### Search among crystals that contain gallium for a given minimum direct gap

Which of the 13 crystals that contain gallium has a minimum direct gap of 1.26 eV, within 0.08 eV, is found by calculating candidates in turn with HSE06+D3 in VASP.

The table gives the mean nearest-neighbour distance of the candidates, taken from earlier calculations.

| candidate | structure | mean nearest-neighbour distance (Å) |
|---|---|---|
| GaSe | P-6m2 | 2.454 |
| GaSe | R3m | 2.454 |
| GaBN2 | P-6m2 | 1.682 |
| Ga2TeSe | P3m1 | 2.506 |
| Ga2Bi2Te3S3 | Pm | 2.634 |
| GaInS3 | Cmc2_1 | 2.325 |
| GaSe | R-3m | 2.452 |
| Ga2TeSe | P-6m2 | 2.506 |
| GaTe | R-3m | 2.553 |
| GaS | P6_3/mmc | 2.327 |
| GaS | R-3m | 2.330 |
| Ga8Se5S3 | P3m1 | 2.410 |
| Ga7InTe3Se5 | P3m1 | 2.521 |

In earlier results for crystals that contain gallium, the mean nearest-neighbour distance and the minimum direct gap mostly move in opposite directions: a larger mean nearest-neighbour distance, a smaller minimum direct gap. This trend guides the search among the candidates.

1. For Ga7InTe3Se5, the first candidate, the calculated minimum direct gap is 1.01 eV.
2. The last result is too low, so the next candidate has a smaller mean nearest-neighbour distance: GaSe (P-6m2), with 2.454 Å. It gives 1.91 eV.
3. The last result is too high, so the next candidate has a larger mean nearest-neighbour distance: Ga2TeSe (P3m1), with 2.506 Å. It gives 1.32 eV.

This crystal meets the target 1.26 eV within the tolerance, so it is the one sought. The search ends after three runs.